**Mean nearest-neighbour distance of ZnSiN2 (R3m) as a function of biaxial strain in the (0001) plane**

The question considered here is at which biaxial strain in the (0001) plane the mean nearest-neighbour distance of ZnSiN2 (R3m) reaches 1.7971 Å, to within 0.0005 Å. It is answered by calculations with PBE in VASP 6.6.1. The available settings are restricted to 0, +0.5, +1 and +1.5 %, and no intermediate values can be computed.

At 0 %, the starting point, the result is 1.7902 Å. The value obtained so far is too low. Since stretching a crystal usually moves its atoms apart, the next run is made at +1 %, which gives 1.7972 Å. The deviation from the target is within the tolerance, and the search ends here. Exactly 1.7971 Å would, on interpolation between the runs, correspond to a setting of about +0.986 %.